A crystal with the wanted Young's modulus among crystals that contain zinc

We go through 15 crystals that contain zinc one at a time, computing the Young's modulus with r2SCAN in the unnamed plane-wave code, until one lands within 9.00 GPa of 208.07 GPa.

Earlier calculations supply the mean nearest-neighbour distance of the candidates. They appear in the following table.

| candidate | structure | mean nearest-neighbour distance (Å) |
|---|---|---|
| Mg2ZnCdO4 | Pm | 1.988 |
| ZnSnO3 | C2/m | 1.959 |
| V2ZnAl5 | Cmmm | 2.638 |
| Zn2SiSnO6 | R3 | 1.869 |
| ZnCd5Se3S3 | P3m1 | 2.533 |
| ZnAg | CsCl type | 2.719 |
| MgZnCdTe3 | P3m1 | 2.734 |
| ZnFe2Co4Si | P4/nmm | 2.407 |
| MgZnO2 | P-4m2 | 1.968 |
| MgZnS2 | P3m1 | 2.365 |
| Mg5ZnSe6 | P4/mmm | 2.699 |
| ZnAu | CsCl type | 2.727 |
| ZnCr2O4 | I4_1/amd | 1.970 |
| ZnAg2SiSe4 | I-4 | 2.404 |
| MgZn2Te3 | P3m1 | 2.670 |

Among crystals that contain zinc, a larger mean nearest-neighbour distance mostly goes with a lower Young's modulus, according to earlier results. The search uses this to pick candidates. Starting candidate ZnAu. Result: 62.16 GPa. Since the value is too low, we try ZnCr2O4, which has a smaller mean nearest-neighbour distance (1.970 Å). Result: 206.12 GPa. This is the crystal we want, and the search ends.